### Setting the lattice parameter a of LaLuAl2O6 (P4/mmm) by pressure

This search determines the pressure that brings the lattice parameter a of LaLuAl2O6 (P4/mmm) to 3.716 Å (tolerance 0.003 Å). Each run is a PET-OMAD-S calculation in UPET. Runs are available only at 0, 3, 6 and 12 GPa.

The first run, at 0 GPa, gives 3.734 Å. The current value is too high, and pressure usually shortens the lattice parameters. This points to 3 GPa as the next setting. It gives 3.715 Å. This meets the target of 3.716 Å within the allowed deviation. No further runs are needed. Interpolation gives about 2.84 GPa as the setting for exactly 3.716 Å.